# Finding the biaxial strain in the (0001) plane that gives WMoSe4 (P-6m2) the wanted volume per atom

At which biaxial strain in the (0001) plane does the volume per atom of WMoSe4 (P-6m2) reach 20.217 Å³, within 0.020 Å³? I ran PBE+D3(BJ) calculations in GPAW 26.7.0 to find out. The settings we could run are 0, +0.5, +1 and +1.5 %. Nothing in between was computed.

The first calculation, at 0 %, gives 19.741 Å³.

The value so far is too low. Since stretching a crystal usually gives it more volume, the next run goes to +1 %, which gives 20.059 Å³.

Drawing a straight line through the last two results puts the target near +1.50 %. I ran the nearest setting, +1.5 %, and got 20.220 Å³.

That is within the tolerance, so the search stops here.